Question: at which pressure does the change in volume per atom of CoCuAu (P3m1) reach -1.59 %, within 0.20 %? Calculations with PBE in Quantum ESPRESSO 7.5 answer it. Runs are available only at 2.5, 5, 7.5 and 10 GPa.

Starting at 10 GPa gives -5.47 %. The first run used the setting at the end of the range, and its value was too low. Only settings on one side remain. The next run uses 5 GPa and gives -2.97 %. The last two runs, joined by a straight line, point to about 2.2 GPa. The closest available setting is 2.5 GPa, which gives -1.52 %. This meets the target of -1.59 %. No further runs.